**Finding the strain along [010] under uniaxial stress that gives Si4Ge3C (Amm2) a chosen uniaxial stress**

The aim is a uniaxial stress of 2.49 GPa for Si4Ge3C (Amm2), within 0.20 GPa, and the setting to vary is the strain along [010] under uniaxial stress. Each run is a PET-OMat-S calculation in UPET. Runs are possible at -1.6, -0.8, +0.8 and +1.6 %, and at no other settings.

At -1.6 % I obtain -2.37 GPa. I have a value that is too low. Because more stretching needs more tensile stress, the next setting to try is -0.8 %, and it yields -1.34 GPa. Drawing a straight line through the last two results, I expect the target near +2.17 %. I take the closest available setting, +1.6 %, and get 2.50 GPa. This is near enough to 2.49 GPa, and the search is finished.